A set band gap sought among crystals that contain nitrogen

The question was which of 14 crystals that contain nitrogen came to a band gap of 1.066 eV, within 0.100 eV. Candidates were calculated one after the other with LAK in VASP. The calculations started from structures already relaxed with PBE. Before the runs, the mean atomic mass of all candidates was available, as follows.

| candidate | mean atomic mass (u) |
|---|---|
| Ti4NbN5 (C2/m) | 35.44 |
| Al2PN (P3m1) | 24.74 |
| ZrSi4GeN8 (R3m) | 27.73 |
| AlGa3In4N8 (Pm) | 50.47 |
| Y2AlN3 (Immm) | 41.14 |
| CrMo7N8 (P3m1) | 52.23 |
| Ti2CN (R-3m) | 30.44 |
| WMoN2 (P-3m1) | 76.95 |
| Ge2SiN4 (I-42d) | 32.77 |
| GeSn2C3N8 (Pm) | 32.72 |
| AlB3N4 (P3m1) | 14.43 |
| Zr2RuN3 (P-3m1) | 54.26 |
| Sc2InN3 (I4/mmm) | 41.13 |
| MnN (I-4m2) | 34.47 |

Among crystals that contain nitrogen, a higher mean atomic mass had mostly gone with a smaller band gap in earlier results. The search was steered by this.

Run 1 was on WMoN2. The band gap came to 0.000 eV.

Result too low. Moved to a lower mean atomic mass with Zr2RuN3 (54.26 u): 0.000 eV.

To bring the value up toward the target, a lower mean atomic mass was tried: Sc2InN3, at 41.13 u, which gave 1.182 eV.

The last two results, joined by a straight line, placed the target near a mean atomic mass of 42.42 u. The nearest candidate left, Y2AlN3 at 41.14 u, was run next and gave 1.336 eV.

Against the rule of thumb, the value for Y2AlN3 moved further from the target. So the mean atomic mass was not the only factor, and the search continued. Since the value was too high, the next candidate needed a higher mean atomic mass. AlGa3In4N8, at 50.47 u, was run and gave 1.055 eV.

Its result lay within the tolerance, so this was the crystal looked for. The search ended after five runs.